## Selecting from crystals that contain sulfur by minimum direct gap

This section searches 9 crystals that contain sulfur for a minimum direct gap of 2.669 eV, within 0.100 eV. Each candidate is calculated in turn with r2SCAN+rVV10 in VASP 6.6.1. A prior relaxation with PBEsol provided the structures for these calculations. The candidates and their known mean atomic mass are listed below.

| candidate | structure | mean atomic mass (u) |
|---|---|---|
| Ga2TeS2 | I4_1md | 66.23 |
| CdSO4 | Pmn2_1 | 34.74 |
| MgCd2S3 | I-4m2 | 57.55 |
| Mg4HgS5 | R3m | 45.81 |
| MgZn2S3 | R3m | 41.87 |
| SrWS4 | I4_1/a | 66.62 |
| CaSO4 | Cmcm | 22.69 |
| Zn3HgPbS5 | R3m | 76.42 |
| Rb2Ni3S4 | Fmmm | 52.81 |

The choice of candidates is guided by earlier results. For crystals that contain sulfur, those with a higher mean atomic mass mostly have a smaller minimum direct gap.

Candidate 1 is Rb2Ni3S4, with a minimum direct gap of 1.194 eV.

This result is too low. A crystal with a lower mean atomic mass is therefore next. This is CdSO4, with a mean atomic mass of 34.74 u. It gives 4.232 eV.

A linear estimate gives about 44.04 u for the mean atomic mass. Among the remaining crystals, Mg4HgS5 at 45.81 u is nearest. It gives 1.716 eV.

A straight line through the last two results puts the target at a mean atomic mass of about 41.62 u. Among the remaining candidates, MgZn2S3 comes nearest, at 41.87 u. It gives 2.970 eV.

This search found no crystal that meets the target of 2.669 eV. After four runs, the expected mean atomic mass lies between 41.87 u and 45.81 u. None of the candidates not yet tried has a value there. The closest result came from MgZn2S3, at 2.970 eV.